### Control of the lattice parameter a of VBrO (single layer) through the share of V replaced by Cr

Using PET-OMat-S in UPET 0.3.1, we searched for the share of V replaced by Cr at which VBrO (single layer) has a lattice parameter a of 3.4075 Å, within 0.0060 Å. Only 0, 25, 50, 75 and 100 % are available as settings for the runs.

A first calculation at 100 % yields 3.3567 Å. Since the first run used an extreme setting and came out too low, the search could only continue in one direction. 75 % was next and gave 3.3810 Å.

A straight line through the last two runs reaches the target at about 48 %. The nearest available setting is 50 %, which gives 3.4041 Å. This is within the tolerance, and the search ends.